Candidates: 13 crystals that contain indium. Target band gap 3.3 eV ± 0.1 eV. One calculation per candidate, r2SCANh, VASP. Before the runs, all structures had been relaxed with PBE. Known mean atomic mass for all candidates:

<table>
<tr><th>candidate</th><th>structure</th><th>mean atomic mass (u)</th></tr>
<tr><td>In2AsP</td><td>P-4m2</td><td>83.88</td></tr>
<tr><td>InN</td><td>wurtzite</td><td>64.41</td></tr>
<tr><td>Sc2AlInO6</td><td>R3</td><td>32.77</td></tr>
<tr><td>In2Se3</td><td>Imm2</td><td>93.31</td></tr>
<tr><td>InAs</td><td>wurtzite</td><td>94.87</td></tr>
<tr><td>In4AsP3</td><td>P-43m</td><td>78.39</td></tr>
<tr><td>AlInO3</td><td>P6_3/mmc</td><td>37.96</td></tr>
<tr><td>Y2Sc3In3N8</td><td>Pmm2</td><td>48.07</td></tr>
<tr><td>AlGaIn2As4</td><td>Pm</td><td>78.25</td></tr>
<tr><td>AlGa4InSb6</td><td>Cm</td><td>95.94</td></tr>
<tr><td>AlIn3N4</td><td>Cmmm</td><td>53.43</td></tr>
<tr><td>In2AsP</td><td>P3m1</td><td>83.88</td></tr>
<tr><td>InBN2</td><td>P3m1</td><td>38.41</td></tr>
</table>

The choice of candidates relies on earlier results for crystals that contain indium, in which a higher mean atomic mass has mostly come with a smaller band gap. In2Se3 first. Result 1.1 eV. This is too low, so the next candidate has a lower mean atomic mass: AlIn3N4, with 53.43 u. It gives 1.4 eV. To bring the result up, Sc2AlInO6 is calculated next, with a lower mean atomic mass of 32.77 u. It gives 5.2 eV. Linear estimate puts the mean atomic mass at about 43.10 u, so InBN2 (38.41 u) is next. It gives 1.7 eV. From the last two results, linearly, target at mean atomic mass ≈ 35.83 u. AlInO3 comes closest with 37.96 u and gives 3.6 eV. End of search, no crystal found. Bounds on mean atomic mass implied by the results and the guiding rule: 37.96 u to 38.41 u. No untried candidate lies inside these bounds. Closest: AlInO3 (3.6 eV).